Setting the biaxial strain in the (110) plane to hit a target volume per atom for MnFe3 (P4/mmm)

The question was which biaxial strain in the (110) plane brings the volume per atom of MnFe3 (P4/mmm) to 11.524 Å³, give or take 0.020 Å³. I answered it with PBE runs in GPAW 26.7.0. Keep in mind that the settings are limited to -2, -1, 0, +1 and +2 %.

The starting point was +1 %, which gave 11.416 Å³.

The value is too low. From physics, stretching a crystal usually gives it more volume. So the next run uses +2 %. The result is 11.514 Å³. This lies within the tolerance of the target. The search took two runs.